Biaxial strain in the (0001) plane and the in-plane stress of TiGeO4 (P312)

Calculations with SevenNet-l3i5 in SevenNet show at which biaxial strain in the (0001) plane the in-plane stress of TiGeO4 (P312) comes to -0.30 GPa, within 0.03 GPa. The calculations can be done at -1, -0.5, +0.5 and +1 % only.

We start at -0.5 %. The result is -0.15 GPa. A value that is too high calls for a change of setting. Since more stretching needs more tensile stress, the change went toward -1 %. This gave -0.31 GPa. The value falls within the tolerance. The search took two runs in all. An interpolation between the runs gives about -0.969 % for exactly -0.30 GPa.